Target band gap search across crystals of space group Cm that contain sulfur

Task: among 11 crystals of space group Cm that contain sulfur, locate one whose band gap lies within 0.1 eV of 0.6 eV. Each candidate gets its own r2SCAN calculation in GPAW 26.7.0.

The mean nearest-neighbour distances of the candidates come from earlier calculations and are listed below.

```
candidate	mean nearest-neighbour distance (Å)
Tl3AsSe2S	2.645
Zr2Si2SO7	1.751
ZnCd5Se5S	2.547
ZnCd3Se2S2	2.468
Mg4TeSeS2	2.515
CaMg2CdS4	2.493
Na2HgSnSe3S	2.608
Hf2Si2SO7	1.749
Ge2Bi2Te4S	2.725
Na2CdSnSe3S	2.560
Mg2ZnCdSeS3	2.417
```

Within crystals of space group Cm that contain sulfur, earlier results show that a larger mean nearest-neighbour distance mostly means a smaller band gap. The search relies on this rule for these crystals only. CaMg2CdS4 goes first, with a band gap of 3.0 eV. Above target, so a larger mean nearest-neighbour distance is next: Tl3AsSe2S (2.645 Å) gives 0.9 eV. Linear estimate: a mean nearest-neighbour distance of about 2.667 Å. Nearest remaining candidate: Ge2Bi2Te4S (2.725 Å). Result: 0.6 eV. This is the crystal we want, and the search ends.